At which pressure does the lattice parameter a of Zr3MoN4 (Cmmm) reach 6.26 Å? We allow a tolerance of 0.01 Å and find the answer with r2SCAN calculations in the unnamed code. It helps to know from the start that runs are possible only at 0, 3, 6 and 12 GPa and at no setting in between.

We begin at 0 GPa. This first run gives 6.35 Å.

Let us use what we know from physics. The current value is too high, and pressure usually shortens the lattice parameters. That points us toward 3 GPa, and the calculation gives 6.32 Å.

The last step went the right way but not far enough, so the next run is at 6 GPa, further on. It gives 6.30 Å.

A straight line through the last two runs reaches the target at about 12.0 GPa. The nearest setting available is 12 GPa, and it gives 6.26 Å.

We have reached 6.26 Å within the tolerance, and the search ends here.